Screening films with (001) faces for a target electron affinity

Task: find which of 13 films with (001) faces has an electron affinity of 3.65 eV, within 0.10 eV. Electron affinity is calculated one candidate at a time with PBEsol in GPAW.

Earlier calculations give the band gap for each candidate:

```
candidate	crystal structure	film	band gap (eV)
CsCl(001)	rock salt	10.3 Å	4.7
NaH(001)	rock salt	14.3 Å	3.2
RbH(001)	rock salt	11.9 Å	2.8
NbInO4(001)	P2/c	5.1 Å	2.7
RbBSe3(001)	P2_1/c	11.9 Å	1.6
Ge(001)	diamond	10.0 Å, H-capped	1.1
Li3Ag2I5(001)	–	15 Å, Ag at the surface	0.8
Si(001)	diamond	13.6 Å, H-capped	0.9
Ti2SeO3(001)	–	9 Å, Se at the surface	1.6
NaZnF3(001)	Pnma	8.1 Å	3.7
Sr4H7F(001)	–	14 Å, F at the surface	3.0
Ge2Sn(001)	C2/m	5.4 Å, H-capped	1.0
CsAgCl2(001)	Cmcm	8.3 Å	2.7
```

Earlier results for films with (001) faces show that those with a larger band gap mostly have a smaller electron affinity. This guides the choice of the next candidate.

Starting with NaH(001), the calculated electron affinity is 0.92 eV.

The value is too low. Si(001), whose band gap is smaller at 0.9 eV, gives 3.99 eV.

A straight-line estimate gives a band gap of about 1.2 eV. Of the remaining candidates, Ge(001) at 1.1 eV is nearest. Result: 3.62 eV.

The target is met within the tolerance, and this crystal ends the search.